# ZrHfO4 (Pc) and biaxial strain in the (001) plane: a step-by-step search for a wanted density

In this example we want to find the biaxial strain in the (001) plane at which the density of ZrHfO4 (Pc) comes to 7.5 g/cm³, within 0.1 g/cm³. We answer this with calculations using PBE in VASP 6.6.1. Only -3, -1.5, 0, +1.5 and +3 % are available as settings for the runs, and any answer must be chosen from among them.

We begin with a first run at 0 %, which gives 7.8 g/cm³. Because the current value is too high, we need to push it the other way. Here a basic physical fact helps: stretching a crystal usually lowers its density. Following it, we choose +3 % and obtain 7.5 g/cm³. This is close enough to 7.5 g/cm³ to count as a match, so no further runs are needed. In total we made two runs.